## Which of the crystals of space group I4/mmm that contain palladium has the longitudinal speed of sound we are after

The question was which of 15 crystals of space group I4/mmm that contain palladium has a longitudinal speed of sound of 5.1 km/s, within 0.1 km/s. I calculated the longitudinal speed of sound one candidate at a time with PET-OMat-S in UPET 0.3.1.

The table gives the mean atomic mass, known beforehand, for each candidate.

```
candidate	mean atomic mass (u)
InCuPd2	97.8
Fe3Pd2	76.1
Pd5Pt3	139.7
MnFe3Pd4	81.0
ScPd7As2	94.0
Al2Ni5Pd	56.7
CuPdSn	96.2
Li2PdH4	17.8
Ni2Pd	74.6
MnPd4	96.1
Ni2PdPt	104.7
AgPdSn	111.0
In8CoCuPd2	104.5
Fe4Pd	66.0
AlCuPd2	75.8
```

The guide here was a trend from earlier results for crystals of space group I4/mmm that contain palladium, in which a higher mean atomic mass mostly comes with a lower longitudinal speed of sound.

1. Starting with Al2Ni5Pd, I got a longitudinal speed of sound of 5.9 km/s.
2. The value was above the target. Going to a higher mean atomic mass meant ScPd7As2, at 94.0 u, which gave 4.5 km/s.
3. A straight line through the last two results puts the target at a mean atomic mass of about 78.0 u. Of the candidates left, Fe3Pd2 comes nearest (76.1 u), and it gave 4.8 km/s.
4. Drawing a straight line through the last two points suggests a mean atomic mass of roughly 58.2 u. The closest remaining candidate is Fe4Pd, at 66.0 u, which gave 5.2 km/s.

That matches the target of 5.1 km/s, so the search among the crystals ended here after four runs.